Aim: find the share of As replaced by P at which YAs (rock salt) has a Young's modulus of 143.2 GPa, within 1.0 GPa. Method: PBEsol, run in VASP. The available settings are 0, 25, 50, 75 and 100 %, and no others.

A first run is made at 100 %. It gives 152.9 GPa. The first run used the setting at one end of the range, and its value was too high. Only settings on one side remain, so 75 % is next. It gives 148.2 GPa. Drawing a straight line through the last two results puts the target near 48 %. At 50 %, the nearest available, the value is 143.6 GPa. That is within the tolerance, so the search ends here.